# Searching crystals of space group Cm for a wanted maximum zone-centre phonon frequency without LO shift

Target: a maximum zone-centre phonon frequency without LO shift of 453 cm⁻¹, within 20 cm⁻¹, among 15 crystals of space group Cm. Calculations are PET-OMAD-S+D3(BJ) in UPET 0.3.1, one candidate per run. I collected the volume per atom of the candidates from earlier calculations:

| candidate | volume per atom (Å³) |
|---|---|
| YAl4GaN6 | 11.49 |
| WMo2Se4S2 | 17.89 |
| MoTeSe | 20.81 |
| YSc5GaN7 | 11.12 |
| Si5PbC6 | 11.26 |
| AlGaInP3 | 21.30 |
| Zn6Se5S | 21.13 |
| YSc3InN5 | 11.77 |
| AlGaInN3 | 12.06 |
| AlGaInAs3 | 23.73 |
| Sc2AlInN4 | 10.56 |
| AlGaInSb3 | 29.55 |
| Al5GaAs2P4 | 20.63 |
| ScGa2In3P6 | 22.94 |
| InB4As2N3 | 13.21 |

Previous results for crystals of space group Cm link a larger volume per atom with a lower maximum zone-centre phonon frequency without LO shift in most cases, and I choose the next candidate with that in mind.

First run: AlGaInSb3, with a maximum zone-centre phonon frequency without LO shift of 319 cm⁻¹. To bring the value up I chose AlGaInAs3, whose volume per atom of 23.73 Å³ is smaller. Its result is 355 cm⁻¹. Below target. Next candidate: AlGaInP3, volume per atom 21.30 Å³, which is smaller. It gives 434 cm⁻¹. This is within tolerance, so the search ends here after three runs.